At which share of Al replaced by Ga does the formation energy of Al2O3 (R-3c) reach -3.12 eV/atom within 0.06 eV/atom? Determined by calculations with PBEsol in the unnamed code. Calculations can be run at 0, 25, 50, 75 and 100 % and at no other settings.

At 50 % the value is -2.51 eV/atom. The result is too high, but a single run does not give the direction. At 75 %: -2.21 eV/atom. That step moved away from the target. At 0 %, on the other side, the result is -3.10 eV/atom. The search is complete after three runs, as this result lies within tolerance.